The surface energy of films that contain indium and the search for a target value

In this section I try to find which of 14 films that contain indium has a surface energy of 0.299 J/m² to within 0.050 J/m², calculating the surface energy of one candidate after another with PBEsol in VASP 6.6.1.

For each of the candidates, the mean nearest-neighbour distance had already been calculated previously, and the values are listed below.

| candidate | crystal structure | film | mean nearest-neighbour distance (Å) |
|---|---|---|---|
| In2AuSb2(001) | P2/c | 11.4 Å | 2.76 |
| InBi(110) | zinc blende | 9.5 Å | 2.90 |
| GaInN2(010) | Cm | 10.1 Å | 1.96 |
| GaIn2(010) | Fmmm | 9.5 Å | 3.02 |
| Ga3In2Sb5(100) | Imm2 | 4.4 Å | 2.65 |
| InAgGe2O6(11-20) | R-3 | 5.2 Å | 1.86 |
| In2SbP(11-20) | P3m1 | 4.4 Å | 2.56 |
| InAlN2(010) | Pna2_1 | 13.3 Å | 1.93 |
| InN(110) | rock salt | 8.2 Å | 2.26 |
| AlGaInN3(010) | Cm | 14.7 Å | 1.92 |
| InAs(110) | zinc blende | 12.9 Å | 2.62 |
| MgAlInO4(11-20) | R3m | 8.2 Å | 1.91 |
| In2Ni3Sb2(001) | C2/m | 5.0 Å | 2.54 |
| AlInAsP(100) | Pmn2_1 | 6.1 Å | 2.42 |

Since earlier results for films that contain indium show that a larger mean nearest-neighbour distance generally comes with a lower surface energy, this was used as a guide in the search.

1. I started with InAgGe2O6(11-20), and its surface energy comes out as 0.528 J/m².
2. As this is too high, a crystal with a larger mean nearest-neighbour distance was needed, so GaInN2(010) (mean nearest-neighbour distance of 1.96 Å) came next and gave 1.572 J/m².
3. This does not fit the rule of thumb, since the result for GaInN2(010) is further from the target, which means that more than the mean nearest-neighbour distance is involved, and the search continues. Because the last result is too high, InBi(110) was taken next, as its mean nearest-neighbour distance of 2.90 Å is larger, and the calculation gives 0.318 J/m².

This value is sufficiently close to the target, so this crystal is the one the search was aiming for.